### Setting the band gap of ZrHfSn2Pb4O12 (Amm2) through the biaxial strain in the (100) plane

Calculations with PBEsol, carried out in the unnamed plane-wave code, are used to find the biaxial strain in the (100) plane at which ZrHfSn2Pb4O12 (Amm2) has a band gap of 2.274 eV, to within 0.004 eV. At settings other than -1, -0.5, 0, +0.5 and +1 %, no runs could be done.

Starting at 0 %, one obtains 2.314 eV. This value is too high. Since a single run does not indicate in which direction to proceed, a second run is made at -1 %. It gives 2.357 eV. By a linear estimate based on the last two runs, the target lies at about +0.93 %. The next run is therefore at +1 %, with the result 2.276 eV. The result therefore agrees with the target of 2.274 eV within the tolerance, and no further run is needed.

The runs described above are listed below in the order in which they were carried out.

| strain (%) | band gap (eV) |
|---|---|
| 0 | 2.314 |
| -1 | 2.357 |
| 1 | 2.276 |